I wanted the share of As replaced by Sb at which Al2AsP (R3m) has a lattice parameter c of 20.36 Å, to within 0.05 Å. To find it, I ran PET-MAD-S 1.6 in UPET. The only settings available for runs are 0, 25, 50, 75 and 100 %.

The first run, at 75 %, gives 20.10 Å.
The value is below the target. To see which direction raises it, I ran 100 % next and got 20.36 Å.
This meets the target of 20.36 Å within the tolerance, and I stopped after two runs.